I searched 10 crystals of space group R3m for a maximum zone-centre phonon frequency without LO shift of 495.95 cm⁻¹, allowing 10.00 cm⁻¹ either way, calculating one candidate at a time with PET-OMat-S in UPET 0.3.1.

Earlier calculations give the volume per atom for all candidates. I list them below.

| candidate | volume per atom (Å³) |
|---|---|
| Al4GaN5 | 10.873 |
| TiVWC2 | 11.224 |
| Be3Hg2Se3S2 | 20.823 |
| SiGePbC | 20.451 |
| AlB3As2P2 | 14.670 |
| HfNbSiC | 14.986 |
| BaHfCCl | 21.042 |
| Nb3CN | 12.994 |
| LiCoSeO | 12.615 |
| NaSbSeS | 24.888 |

For crystals of space group R3m, the earlier data suggest a pattern: the volume per atom and the maximum zone-centre phonon frequency without LO shift mostly move in opposite directions. So when I needed a lower maximum zone-centre phonon frequency without LO shift, I looked at candidates with a larger volume per atom. I calculated Nb3CN first. The result was 606.11 cm⁻¹. Too high. I picked HfNbSiC next, with a larger volume per atom of 14.986 Å³, and obtained 608.06 cm⁻¹. Here HfNbSiC went the wrong way, contrary to the rule of thumb. Clearly more than the volume per atom matters, and I went on from there. Since the result was too high, the next candidate needed a larger volume per atom. I chose Be3Hg2Se3S2, with 20.823 Å³, and got 583.85 cm⁻¹. The value lies above the target, so I went on to NaSbSeS, whose volume per atom is larger (24.888 Å³). It gave 221.85 cm⁻¹. From a linear estimate through the last two results, the target lies near a volume per atom of 21.810 Å³. The closest remaining candidate is BaHfCCl, at 21.042 Å³. It gave 501.14 cm⁻¹. Since this result is within the tolerance, I stopped here. This is the crystal the search was for.